The biaxial strain in the (001) plane at which WTeS (Pm) reaches a target band gap

This entry records a search for the biaxial strain in the (001) plane that brings the band gap of WTeS (Pm) to 1.471 eV, with a tolerance of 0.020 eV. Each run uses PBE0@PBE in GPAW. All structures used here had previously been relaxed with rev-vdW-DF2. Results can only be obtained for -1, 0, +1 and +2 %.

A first run at −1 % yields 1.779 eV. With the first result too high at an end of the range, only one side of the settings was left to try. Setting +1 % came next and yielded 1.464 eV. The result is within the tolerance, and no further runs are needed.